## Exercise: a search through crystals of space group C2/m for a chosen mean nearest-neighbour distance

In this exercise, we search 10 crystals of space group C2/m for one with a mean nearest-neighbour distance of 2.4005 Å, to within 0.0200 Å. Each candidate is calculated separately with r2SCAN in VASP.

The following table gives the known mean atomic mass for each candidate.

```
candidate  mean atomic mass (u)
TiTaNbN3                  60.62
YScInN3                   48.45
Pd3PtSi8                  61.59
Pt2W3Si4                 117.11
Cd4TeSeS2                 90.04
Zr3Si2O10                 32.66
CrW7                     167.36
Sc3Al2N5                  25.89
ZrTiS4                    44.56
Zr3Ti2N5                  43.94
```

We pick candidates with one trend in mind. In earlier results for crystals of space group C2/m, a higher mean atomic mass mostly came with a larger mean nearest-neighbour distance.

For Pt2W3Si4, our first candidate, the calculation gives 2.5847 Å. The value is too high, so we choose Cd4TeSeS2, which has a lower mean atomic mass of 90.04 u. The calculation gives 2.7541 Å. This goes against the rule of thumb: Cd4TeSeS2 takes us further from the target. Clearly the mean atomic mass is not the only factor, and the search goes on. Since we are above the target, we move to a lower mean atomic mass and try Zr3Si2O10, with a mean atomic mass of 32.66 u. This gives 1.8178 Å. A straight line through the last two results puts the target at a mean atomic mass of about 68.37 u. Of the remaining candidates, Pd3PtSi8 (61.59 u) comes nearest, and it gives 2.3957 Å. That is close enough to the target of 2.4005 Å, so the search ends with this crystal after four runs.